The question addressed is at which share of In replaced by Al the lattice parameter c of In4As3P (Pmm2) reaches 5.649 Å, within 0.020 Å. This is answered by PBEsol calculations in SIESTA 5.4.2. The runs are limited to 0, 25, 50, 75 and 100 %, and no other settings can be calculated.

A first run was made at 75 %, giving 5.742 Å.

This value is too high, and from a single run the direction of the correction cannot be told, so a second run was made at 50 %. It gave 5.839 Å.

Drawing a straight line through the last two results gives about 99 % for the target. At 100 %, the nearest setting available, 5.639 Å was found.

The value is accepted, since it falls within the tolerance of the target. The search ends after three runs.